Selecting from crystals that contain tin by density

Problem: which of 13 crystals that contain tin has a density of 4.05 g/cm³, within 0.40 g/cm³? We calculate the density one candidate at a time, with PET-MAD-S 1.6 in UPET 0.3.1.

The following table lists the mean atomic mass of each candidate, which is known beforehand.

| candidate | mean atomic mass (u) |
|---|---|
| SiSnP2 (I-42d) | 52.2 |
| Si5Ge2SnC4 (P3m1) | 37.7 |
| SiSn7 (P-43m) | 107.4 |
| ZnGe2SnN4 (Cm) | 48.2 |
| Ag3Au3Sn2 (R3m) | 144.0 |
| CdSnAs2 (I-42d) | 95.2 |
| PtSnS4 (Imma) | 73.7 |
| Au5Sn (R32) | 183.9 |
| CdSnPbSe3 (I4mm) | 112.5 |
| ZnSnSbAs (P-4) | 95.2 |
| Ge4SnPb3 (P3m1) | 128.9 |
| Au6SnSb (Pmm2) | 177.8 |
| ZnSn4Te4Se (I4mm) | 113.0 |

Among crystals that contain tin, a higher mean atomic mass mostly goes with a higher density. This is known from earlier results. It helps us choose the next candidate. The first candidate is ZnSn4Te4Se. Its density comes out as 6.26 g/cm³. That value is too high. A lower mean atomic mass should help, so we try ZnSnSbAs (95.2 u). The result is 5.60 g/cm³. A straight line through the last two results puts the target at a mean atomic mass of about 53.4 u. Of the remaining crystals, SiSnP2 comes nearest, with 52.2 u. It gives 4.01 g/cm³. This is within the tolerance. So this crystal is the one we were looking for.